Which of 11 crystals of three elements reaches a minimum direct gap of 1.324 eV? A deviation of up to 0.070 eV is accepted. The candidates are calculated one after the other, using PBEsol in Quantum ESPRESSO. The calculations used structures relaxed earlier with PBE+D3(BJ). For each candidate, the mean atomic mass is already known. It is given below.

```json
[
  {"candidate": "GaInSe2", "structure": "R3m", "mean atomic mass (u)": 85.62},
  {"candidate": "AlBN2", "structure": "P3m1", "mean atomic mass (u)": 16.45},
  {"candidate": "WMoS4", "structure": "P-6m2", "mean atomic mass (u)": 68.01},
  {"candidate": "CdSnO2", "structure": "P4/nmm", "mean atomic mass (u)": 65.78},
  {"candidate": "AlB7As8", "structure": "Imm2", "mean atomic mass (u)": 43.88},
  {"candidate": "SbOF", "structure": "Pnma", "mean atomic mass (u)": 52.25},
  {"candidate": "ZrNCl", "structure": "R-3m", "mean atomic mass (u)": 46.89},
  {"candidate": "Mo2TeSe3", "structure": "P3m1", "mean atomic mass (u)": 92.74},
  {"candidate": "WMo3S8", "structure": "P-6m2", "mean atomic mass (u)": 60.68},
  {"candidate": "Al2SeS", "structure": "R3m", "mean atomic mass (u)": 41.25},
  {"candidate": "WMoO4", "structure": "P-6m2", "mean atomic mass (u)": 57.30}
]
```

The choice of candidates relies on earlier results for crystals of three elements. There, the minimum direct gap mostly falls as the mean atomic mass rises. Those with a higher mean atomic mass mostly have a smaller minimum direct gap.

The first calculation is for ZrNCl. The result is 2.094 eV. Since the value is too high, CdSnO2 follows. Its mean atomic mass of 65.78 u is higher. The calculation gives 1.310 eV. The condition is fulfilled by this crystal. No further candidates are examined.